Determination of the biaxial strain in the (001) plane at which Sc2Al3InN6 (Cm) attains a target minimum direct gap

For Sc2Al3InN6 (Cm), the biaxial strain in the (001) plane giving a minimum direct gap of 1.989 eV, with a tolerance of 0.004 eV, was searched for. The calculations were carried out at the TPSS level using VASP. The crystal structures had been relaxed beforehand with r2SCAN. Calculations can be performed only at the following settings: -4.5, -3, -1.5 and 0 %.

The starting point was −1.5 %, for which 2.062 eV was found. With the value above the target and only one run available, a second point was required. At −3 %, 1.991 eV was obtained. The target of 1.989 eV is thus met within the tolerance, and the search is ended after two runs.